Question: which of the 10 crystals of three elements has a density of 8.220 g/cm³, within 0.300 g/cm³? The density is calculated with r2SCAN+D3(BJ)-ATM in the unnamed plane-wave code, one candidate at a time. Already available for all candidates is the mean atomic mass:

```
candidate  structure  mean atomic mass (u)
GaInTe3       Cmc2_1                 113.5
Be2PI            R3m                  44.0
GaAlSb2         P3m1                  85.1
Lu2Hf2O7       Fd-3m                  74.4
Pt4SiGe         Cmmm                 146.8
NbSiAs        P4/nmm                  65.3
TaNbN2         P-6m2                  75.5
Si3GeO8         Cmmm                  23.7
Ge3Sn3As8       R-3m                  83.8
GaInP2         P-4m2                  61.6
```

Trend for crystals of three elements from earlier results: higher mean atomic mass, mostly higher density. The candidates are chosen accordingly.

First candidate: TaNbN2, with a density of 11.860 g/cm³. Since the last result is too high, the next candidate has a lower mean atomic mass: Be2PI, at 44.0 u, giving 3.525 g/cm³. The last two results, joined by a straight line, place the target near a mean atomic mass of 61.7 u. GaInP2, with 61.6 u, comes nearest and gives 4.517 g/cm³. Since the last result is too low, the next candidate has a higher mean atomic mass: Lu2Hf2O7, at 74.4 u, giving 9.826 g/cm³. A straight line through the last two results puts the target at a mean atomic mass of about 70.5 u. Nearest among those left: NbSiAs (65.3 u), which gives 6.771 g/cm³. After five runs, the search ends without a match. The results and the search rule place the required mean atomic mass between 65.3 u and 74.4 u, and none of the untried candidates falls in that range. The nearest value obtained is NbSiAs's, 6.771 g/cm³.